# Biaxial strain in the (0001) plane as a handle on the minimum direct gap of MoSeS (P6_3mc)

We look for the biaxial strain in the (0001) plane at which MoSeS (P6_3mc) has a minimum direct gap of 1.426 eV, within 0.010 eV, using LDA (VWN) in FLEUR. All calculations start from structures relaxed with PBE+D3(BJ). The set of possible settings is limited to 0, +0.8, +1.6 and +2.4 %.

The search begins with a run at 0 %, which gives 1.593 eV. An extreme setting was used first, and the result was too high. The remaining candidates all lie on one side of it. Next is +1.6 %, with a result of 1.431 eV. This result is close enough to 1.426 eV, so we stop here.